### Tuning the lattice parameter a of CaZnSnO3 (P4mm) through the pressure

Using VASP at the rev-vdW-DF2 level, I search for the pressure that brings the lattice parameter a of CaZnSnO3 (P4mm) to 3.931 Å, with a tolerance of 0.001 Å. The settings available to me were 0, 1, 2 and 4 GPa, and I have no results in between.

A first calculation at 0 GPa results in 3.941 Å. At this point my result was too high. It is known that pressure usually shortens the lattice parameters, so the next setting I chose was 1 GPa, and it yielded 3.931 Å. This matches the target of 3.931 Å within the tolerance, so I stopped the search after two runs.